# In-plane stress of MgTiBi2O6 (R-3) as a function of biaxial strain in the (0001) plane

We want the biaxial strain in the (0001) plane at which MgTiBi2O6 (R-3) has an in-plane stress of -4.4 GPa, with a tolerance of 0.8 GPa. Each run is a PBEsol calculation in GPAW 26.7.0. The available settings are -3, -1.5, +1.5 and +3 %. Values between them cannot be run.

We start at +3 %. The result is 7.1 GPa. At this point the result is too high. It is known that more stretching needs more tensile stress. Applying this, the next setting is +1.5 %, and the run gives 3.8 GPa. The target is not yet reached, but the direction is correct. The next setting is -1.5 %, which gives -4.3 GPa. No further runs are needed, because this value is within the tolerance. In total, the search took three runs.